## A search among films with (110) faces that contain antimony for a given surface energy

The task is to find, among 13 films with (110) faces that contain antimony, one with a surface energy of 0.64 J/m² ± 0.03 J/m². Candidates are calculated one by one with PET-MAD-S 1.6 in UPET. The mean nearest-neighbour distance of each candidate is known from earlier calculations. The table lists it.

<table>
<tr><th>candidate</th><th>crystal structure</th><th>film</th><th>mean nearest-neighbour distance (Å)</th></tr>
<tr><td>K3Sb(110)</td><td>Fm-3m</td><td>11.9 Å</td><td>3.5337</td></tr>
<tr><td>InAu3Sb2(110)</td><td>I4/mmm</td><td>8.4 Å</td><td>2.7691</td></tr>
<tr><td>YPtSb(110)</td><td>half-Heusler</td><td>6.9 Å</td><td>2.7678</td></tr>
<tr><td>AlSb(110)</td><td>zinc blende</td><td>8.8 Å</td><td>2.6550</td></tr>
<tr><td>Na2Mg2SbAs(110)</td><td>Pmma</td><td>4.5 Å</td><td>2.6920</td></tr>
<tr><td>Sr2MgSb2(110)</td><td>Cmc2_1</td><td>9.2 Å</td><td>2.9554</td></tr>
<tr><td>GaSb(110)</td><td>P4/mmm</td><td>8.7 Å</td><td>2.7779</td></tr>
<tr><td>BaZnPdSb2(110)</td><td>P4/nmm</td><td>7.1 Å</td><td>2.8443</td></tr>
<tr><td>BSb(110)</td><td>zinc blende</td><td>3.7 Å</td><td>2.1751</td></tr>
<tr><td>CoSbO4(110)</td><td>Imma</td><td>4.2 Å</td><td>1.8807</td></tr>
<tr><td>Ba2AgSb(110)</td><td>Heusler</td><td>8.9 Å</td><td>3.5506</td></tr>
<tr><td>ZnSnSb2(110)</td><td>I-42d</td><td>8.9 Å</td><td>2.6829</td></tr>
<tr><td>InSb(110)</td><td>zinc blende</td><td>4.7 Å</td><td>2.7914</td></tr>
</table>

The candidates are films with (110) faces that contain antimony. In earlier results for such crystals, a larger mean nearest-neighbour distance mostly went with a lower surface energy. This rule guides the search.

The search starts with InSb(110), whose surface energy is 0.40 J/m². The result is below the target, so a crystal with a smaller mean nearest-neighbour distance comes next. This is ZnSnSb2(110), with 2.6829 Å. Its result is 0.55 J/m². By a straight line through the last two results, the target lies near a mean nearest-neighbour distance of 2.6178 Å. AlSb(110) comes closest among the rest (2.6550 Å) and gives 0.66 J/m². Its value meets the target of 0.64 J/m². This is the crystal that was looked for.